A target minimum direct gap in crystals that contain sulfur

The goal: among 12 crystals that contain sulfur, find a minimum direct gap of 5.659 eV. Within 0.080 eV is fine. The minimum direct gap comes from PBE, run in FLEUR MaX-R8.1, candidate by candidate. The structures weren't relaxed with the same method. That was done beforehand with PBEsol. We don't have to calculate the mean atomic mass. It's already known for every candidate:

| candidate | structure | mean atomic mass (u) |
|---|---|---|
| Pb2SeS | P4/mmm | 131.36 |
| CdS | wurtzite | 72.23 |
| TeSO6 | R-3 | 31.96 |
| Zn3Cd2SeS4 | R3m | 62.82 |
| CdHgS2 | P3m1 | 94.28 |
| BeS | zinc blende | 20.54 |
| GaCuS2 | P6_3/mmc | 49.35 |
| CaPbS2 | R-3m | 77.85 |
| SnS2 | I4/m | 60.94 |
| BePbSeS | R3m | 81.81 |
| MgZn2S3 | P3m1 | 41.87 |
| Rb2S | Pnma | 67.67 |

Earlier results on crystals that contain sulfur tell us something. Mean atomic masses and minimum direct gaps mostly move in opposite directions there. A higher mean atomic mass points to a smaller minimum direct gap. That guides the search.

First candidate: MgZn2S3. Result: 2.374 eV. That's below the target. We go for a lower mean atomic mass: BeS, with 20.54 u. Result: 5.628 eV. That matches 5.659 eV. This is the one. It took two runs.